### Finding a crystal with a chosen ionisation energy among films with (100) faces

Our goal is a crystal with an ionisation energy of 7.733 eV, within 0.200 eV, chosen from 9 films with (100) faces. The calculations use PBEsol in VASP 6.6.1, and we run them for one candidate at a time. Before we begin, it helps to look at the band gap of each candidate. The values come from earlier calculations and are shown below.

| candidate | crystal structure | film | band gap (eV) |
|---|---|---|---|
| KCdSb(100) | P4/nmm | 14.4 Å | 0.4 |
| NaN3(100) | C2/m | 17.7 Å | 4.0 |
| LiSbTe2(100) | P-42_1m | 14.6 Å | 0.5 |
| AlIn4As3P2(100) | C2 | 18.7 Å | 0.9 |
| RbO(100) | Immm | 4.2 Å | 1.0 |
| MgGeN2(100) | Pna2_1 | 8.2 Å | 1.4 |
| ZrGeO4(100) | I-4m2 | 3.8 Å | 3.3 |
| SiGeSn(100) | Imm2 | 8.3 Å, H-capped | 0.7 |
| ZrHfO4(100) | P2_1 | 5.0 Å | 3.3 |

Let us use what is already known about films with (100) faces. For these crystals, earlier results show that a larger band gap mostly comes with a higher ionisation energy, and this helps us decide which candidate to try.

We start with SiGeSn(100), whose ionisation energy comes out as 4.427 eV.

Too low, so next comes ZrGeO4(100) with a larger band gap of 3.3 eV, giving 7.791 eV.

Because this result is within the tolerance, this crystal is the one we were looking for.